Candidates: 13 crystals that contain aluminium. Target: a density of 5.57 g/cm³, within 0.07 g/cm³. Method GFN1-xTB, code tblite, one candidate per run. Each candidate's mean atomic mass is available in advance, as listed here.

| candidate | structure | mean atomic mass (u) |
|---|---|---|
| AlGaIn2AsP3 | Cm | 61.77 |
| AlInP2 | I-42d | 50.94 |
| AlGa7Sb2As6 | R3 | 75.51 |
| Al10SbAsP8 | Pm | 35.71 |
| GaAl3As4 | Amm2 | 56.29 |
| AlP | rock salt | 28.98 |
| Al5GaAs6 | Pmm2 | 54.51 |
| Al2GaInAs3P | Amm2 | 61.78 |
| AlB4P2N3 | Cm | 17.42 |
| AlB3As2P2 | R3m | 33.90 |
| AlAs | R-3m | 50.95 |
| Al2AsP | P2_13 | 39.96 |
| AlGaInP3 | Cc | 50.74 |

Earlier results for crystals that contain aluminium show that those with a higher mean atomic mass mostly have a higher density. This guides the choice.

1. First calculated: Al2GaInAs3P, at 4.47 g/cm³.
2. This is too low, so the next candidate has a higher mean atomic mass: AlGa7Sb2As6, with 75.51 u. It gives 5.53 g/cm³.

This crystal meets the criterion, so no further candidates are checked.